### Finding the right biaxial strain in the (10-10) plane for a chosen density in Bi (R-3m)

We want the biaxial strain in the (10-10) plane at which Bi (R-3m) has a density of 9.30 g/cm³, to within 0.02 g/cm³, and we find it with r2SCAN calculations in VASP. The choice is limited to the settings that can actually be calculated, namely -2, -1, 0, +1 and +2 %.

To begin with, a run at 0 % gives 9.46 g/cm³. With the current value too high, we can use a simple physical fact. Stretching a crystal usually lowers its density. Following this, the search moves to +2 % and obtains 9.23 g/cm³.

A straight line through the last two runs reaches the target at about +1.4 %. The nearest available setting is +1 %, which gives 9.35 g/cm³. The target of 9.30 g/cm³ turns out to lie in a gap between two neighbouring settings, +1 % and +2 %. Neither result is within the tolerance, so no setting qualifies. The closer one is +1 %, with 9.35 g/cm³, and a straight-line estimate between them places the target at about +1.4 %.